My goal was an in-plane stress of 1.39 GPa for Ni3IrSi4 (Pm), within 0.10 GPa, by adjusting the biaxial strain in the (010) plane. I did the calculations in SevenNet 0.13.0 at the SevenNet-0 level. Of all the settings, only -1.5, -0.75, +0.75 and +1.5 % are open to me for runs.

Starting at -1.5 %, I got a value of -0.83 GPa. The value so far was too low. Since more stretching needs more tensile stress, I knew which side to go to, and the next run at -0.75 % gave -0.46 GPa. The last step went the right way but not far enough, so I went on to +0.75 %. It gave 0.60 GPa. The last two runs, joined by a straight line, point to about +1.87 %. I went with +1.5 %, the closest I could do, which gave 1.36 GPa. This meets the target of 1.39 GPa within the tolerance, and I ended the search after four runs.

Below are all the runs I just described, in the order I made them.

| strain (%) | in-plane stress (GPa) |
|---|---|
| -1.5 | -0.83 |
| -0.75 | -0.46 |
| 0.75 | 0.60 |
| 1.5 | 1.36 |